Among crystals that contain phosphorus: finding a crystal with a given minimum direct gap

The task was to find a crystal with a minimum direct gap of 0.81 eV, within 0.05 eV, among 17 crystals that contain phosphorus. Calculations used PBE in GPAW, one crystal after another. We did not relax the structures here. That had been done earlier with PBEsol. The mean atomic mass did not need calculating. It was known for all candidates, as follows.

```
candidate           mean atomic mass (u)
AlGa4InAs2P4 (Cm)                  57.87
GaIn4P5 (Imm2)                     68.39
Al6Sb3AsP2 (Cm)                    55.34
BeSnP2 (I-42d)                     47.42
Ga5InAs2P4 (Cm)                    61.43
NaPF6 (Fm-3m)                      20.99
AlGaBP3 (P3m1)                     33.41
AlGa2In3P6 (C222)                  58.06
AlIn2AsP2 (I-4m2)                  65.58
GaIn5As3P3 (Cm)                    80.13
Al2Ga3InP6 (P-4m2)                 46.98
AlGa4As2P3 (Cm)                    54.86
FeP4 (C2/c)                        35.95
Al3Ga2InP6 (Cm)                    43.42
Al4AsP3 (P-43m)                    34.47
AlB2PN2 (P3m1)                     17.93
NaZnP (P4/nmm)                     39.78
```

For crystals that contain phosphorus, earlier data linked mean atomic mass and minimum direct gap. A higher mean atomic mass mostly came with a smaller minimum direct gap. That guided which candidate we tried. We started with NaPF6. It gave 7.04 eV. This was too high. We picked GaIn5As3P3, with a higher mean atomic mass of 80.13 u. The result was 0.23 eV. The linear estimate gave a mean atomic mass of about 75.09 u. GaIn4P5, at 68.39 u, was the nearest candidate left. Its result was 0.79 eV. That result lay within the tolerance. This was the crystal looked for, found after three runs.